### Finding a crystal with a chosen mean nearest-neighbour distance among crystals of two elements

Which of 12 crystals of two elements has a mean nearest-neighbour distance of 2.483 Å, within 0.070 Å? To find out, I calculated the mean nearest-neighbour distance for one candidate at a time. I used r2SCAN+D3(BJ) in VASP. The table below shows the known mean atomic mass of each candidate.

```json
[
  {"candidate": "CsBr", "structure": "rock salt", "mean atomic mass (u)": 106.41},
  {"candidate": "AlSe", "structure": "C2/m", "mean atomic mass (u)": 52.98},
  {"candidate": "CsBr", "structure": "P6_3/mmc", "mean atomic mass (u)": 106.41},
  {"candidate": "NbTe2", "structure": "R3m", "mean atomic mass (u)": 116.04},
  {"candidate": "CsBr", "structure": "zinc blende", "mean atomic mass (u)": 106.41},
  {"candidate": "HfS2", "structure": "R-3m", "mean atomic mass (u)": 80.87},
  {"candidate": "BS", "structure": "P-3m1", "mean atomic mass (u)": 21.44},
  {"candidate": "GeP", "structure": "C2/m", "mean atomic mass (u)": 51.80},
  {"candidate": "MgTe", "structure": "wurtzite", "mean atomic mass (u)": 75.95},
  {"candidate": "GeO2", "structure": "CdI2 type", "mean atomic mass (u)": 34.88},
  {"candidate": "CaO", "structure": "rock salt", "mean atomic mass (u)": 28.04},
  {"candidate": "CS2", "structure": "rutile", "mean atomic mass (u)": 25.38}
]
```

Among crystals of two elements, a higher mean atomic mass mostly goes with a larger mean nearest-neighbour distance. This is known from earlier results. It helps us choose the next candidate. The first candidate is NbTe2. Its mean nearest-neighbour distance comes out as 2.794 Å. This is too high. The next choice is CsBr (rock salt), which has a lower mean atomic mass of 106.41 u. Its result is 3.630 Å. The rule of thumb did not work for CsBr (rock salt). Its result moved away from the target. Clearly, the mean atomic mass is not the only factor. The search goes on. Since the value is too high, the search moves to a lower mean atomic mass. The next candidate is GeP, with 51.80 u. It gives 2.338 Å. I drew a straight line through the last two results. It meets the target at a mean atomic mass of roughly 57.93 u. AlSe is nearest to this, with 52.98 u, and gives 2.449 Å. The target of 2.483 Å is met within the tolerance. The search over crystals took four runs.